Finding the share of Ge replaced by C that gives Si7Ge4Sn3 (Cm) the wanted density

To find the share of Ge replaced by C that gives Si7Ge4Sn3 (Cm) a density of 4.16 g/cm³ (within 0.01 g/cm³), I ran VASP 6.6.1 with PBE at several settings. We can only run it at 0, 25, 50 and 75 %.

I started at 75 %. That gave 4.25 g/cm³. The first run used a setting at one end of the range, and its value was too high. So only settings on one side are left. Next I tried 50 %. It gives 4.22 g/cm³. Drawing a straight line through the last two points gives about 0 %. The closest I could run was 0 %, which gave 4.12 g/cm³. A straight line through the last two runs reaches the target at about 20 %. The nearest available setting is 25 %. It gave 4.16 g/cm³. This lies within the tolerance of the target. The search took four runs.